We determine, with r2SCAN+D3(BJ) calculations in VASP, the biaxial strain in the (0001) plane that brings the strain normal to the plane of WMo3Se4S4 (P3m1) to 0.40 % within 0.08 %. Calculations are available only at -2, -1, +1 and +2 %.

The first run, at -2 %, gives 0.83 %.

Given that a crystal that is stretched in a plane usually gets thinner across it and that the present value is too high, the next run uses +1 %. Its result is -0.40 %.

A linear estimate from the last two runs places the target near -1.0 %. The closest setting that can be run is -1 %, and it gives 0.41 %.

The result lies within the tolerance, so the search stops here.